Calculations with PBEsol in VASP are used to determine the pressure at which SiC (wurtzite) reaches a lattice parameter c of 5.0071 Å, allowing a deviation of 0.0020 Å. Calculations are available only at 0, 2, 4 and 6 GPa, so the answer can be given only in terms of these settings.

The first run, at 0 GPa, gives 5.0505 Å. The present value is too high. Given that pressure usually shortens the lattice parameters, the appropriate step is towards 2 GPa, and the run at that setting returned 5.0354 Å. The last two runs, joined by a straight line, suggest that the target lies at about 5.7 GPa. The next run therefore uses 6 GPa, the nearest setting available, and gives 5.0067 Å. The result is thus within the tolerance, which concludes the search after three runs.